Task: find the strain along [110] under uniaxial stress at which LaLuAl2O6 (I-42m) has a band gap of 6.515 eV (tolerance 0.007 eV). Method: r2SCAN0+D4, in the unnamed code. Structures: relaxed with PBE before these calculations. The admissible settings are -2, -1, 0, +1 and +2 %, and no others.

First result, at 0 %, is 6.466 eV. Below the target, with no direction known from a single run. Run 2, at −1 %: 6.424 eV.

The linear estimate is about +1.2 %, and the nearest setting available is +1 %. It gives 6.493 eV. A straight line through the last two runs reaches the target at about +1.6 %. The nearest available setting is +2 %, which gives 6.511 eV. This is within the tolerance, and the search ends.